**Adjustment of share of Cd replaced by Zn to meet a volume per atom specification for BeCdTeSe (P3m1)**

Target: a volume per atom of 24.20 Å³ for BeCdTeSe (P3m1), within 0.10 Å³. The setting varied is share of Cd replaced by Zn, and the volume per atom is calculated with MACE-MPA-0 using MACE. Runs are available only at 0, 33.3, 66.7 and 100 %.

A first calculation at 33.3 % returns 25.22 Å³. A second point is needed to find the direction, as the value is too high. At 0 % it is 26.19 Å³.

From the last two points, a linear estimate places the target at about 68 %. The run at 66.7 %, the closest setting, returns 24.26 Å³. That is within tolerance of the target, so the search stops here.